Calculations with PBE in VASP are used to find the share of Cl replaced by Br at which the band gap of Cs2CdPbCl6 (P4/mmm) comes to 1.449 eV, allowing a deviation of 0.020 eV. Calculations can be performed only at the following settings: 0, 33.3, 50, 83.3 and 100 %.

A first calculation at 50 % yields 1.692 eV.

The value exceeds the target. One run alone does not indicate the direction of change, so a further run follows at 100 %, giving 1.406 eV.

The target is bracketed by the runs at 50 % and 100 %. A run at the intermediate setting 83.3 % yields 1.455 eV.

The deviation from the target is within the tolerance, and the search ends here.